Looking for a minimum direct gap of 5.8 eV within 0.1 eV among 12 crystals of three elements, calculating one candidate at a time with mBJ in VASP 6.6.1. Structures come from an earlier relaxation with HSE06.

We already have the mean atomic mass for all candidates, listed here:

| candidate | structure | mean atomic mass (u) |
|---|---|---|
| LaInO3 | cubic perovskite | 60.3 |
| ZnGa2O4 | spinel | 38.4 |
| Na3SbSe4 | I-43m | 63.3 |
| Li2MoO4 | spinel | 24.8 |
| Si2Bi2O7 | Fd-3m | 53.3 |
| ScAuO2 | R-3m | 68.5 |
| AlAgSe2 | R-3m | 73.2 |
| SrPb3O4 | I4mm | 96.7 |
| Na3AsSe4 | I-43m | 57.5 |
| CaSn2O5 | C2/c | 44.7 |
| SrSnO3 | Imma | 50.9 |
| SiC2N4 | Pn-3m | 15.4 |

The choice is guided by earlier results for crystals of three elements, where a higher mean atomic mass mostly came with a smaller minimum direct gap. First candidate: AlAgSe2, with a minimum direct gap of 2.3 eV. Too low, so we chose SiC2N4, with a lower mean atomic mass of 15.4 u. It gives 5.9 eV. This one fits 5.8 eV within the tolerance, so the search ends here after two runs.